Calculations with PBEsol in GPAW determine which biaxial strain in the (100) plane brings the effective electron mass of YCuSe2 (P2_1/c) to 0.280 mₑ, within 0.005 mₑ. Only the settings -3, -1.5, 0, +1.5 and +3 % are accessible to the calculations.

Run 1 is made at 0 %. Result: 0.219 mₑ. Below target. To find the direction, the next run is made at +1.5 %, which gives 0.198 mₑ.

The last two runs define a straight line that meets the target at about -4.4 %. At -3 %, the nearest setting available, the result is 0.279 mₑ. The value is within the tolerance. The search ends.